For RuBiO3 (P4mm), we look for the pressure giving a density of 9.860 g/cm³, accepting results within 0.050 g/cm³. The calculations use rev-vdW-DF2 in VASP. Only the settings 0, 5, 10 and 20 GPa are available for runs in this workflow.

Starting at 0 GPa gives a value of 9.264 g/cm³.

At this point the result is too low. It is known that pressure raises the density, so the search moves to 5 GPa, obtaining 9.562 g/cm³.

The last two runs, joined by a straight line, point to about 10.0 GPa. Running at the nearest available setting, 10 GPa, gives 9.831 g/cm³.

This meets the target of 9.860 g/cm³ within the tolerance, which concludes the search.

All runs from this workflow are summarised in the following table, in order of execution.

| pressure (GPa) | density (g/cm³) |
|---|---|
| 0 | 9.264 |
| 5 | 9.562 |
| 10 | 9.831 |